This experiment determines, with r2SCAN in VASP 6.6.1, the biaxial strain in the (001) plane at which Cu3PS4 (Pm) has an in-plane stress within 0.3 GPa of 2.6 GPa. The protocol allows calculations at -1.6, -0.8, +0.8 and +1.6 % and at no intermediate or further settings.

The first run is made at −1.6 % and gives −2.7 GPa. At this stage the result is too low, and more stretching needs more tensile stress. Setting −0.8 % is therefore run next. It gives −1.4 GPa. On a linear estimate the target lies at about +1.66 %. Of the settings available, +1.6 % is nearest. It gives 2.4 GPa. This is within the tolerance, and the search ends.